Picking one of the crystals that contain oxygen by its density

In this example we search among 11 crystals that contain oxygen. The goal is a density of 3.0 g/cm³, within 0.1 g/cm³. We run PBEsol calculations in VASP 6.6.1, one candidate after another.

The table below lists the mean atomic mass of every candidate. These values are already known.

| candidate | structure | mean atomic mass (u) |
|---|---|---|
| AgPbBO4 | I-4 | 55.70 |
| La2Zr2O7 | Cmc2_1 | 52.02 |
| WSeO6 | P4cc | 44.85 |
| Ta2ZnO6 | P4_2/mnm | 58.14 |
| NaSbO3 | Pnma | 38.55 |
| BPO4 | P3_121 | 17.63 |
| ZnCuO2 | I-42d | 40.23 |
| Sr2CrO4 | I4/mmm | 41.60 |
| NdH3C3O6 | R3m | 21.48 |
| GaAsO4 | P3_121 | 34.77 |
| NaO | Immm | 19.49 |

Earlier work on crystals that contain oxygen gives us a hint. If the mean atomic mass is higher, the density is mostly higher as well. We follow this hint when choosing.

Let us begin with NdH3C3O6. Its density is 3.6 g/cm³. This result is too high. So we pick a crystal with a lower mean atomic mass. We choose BPO4, whose mean atomic mass is 17.63 u. It gives 3.0 g/cm³. This is the crystal we were looking for. The search stops here.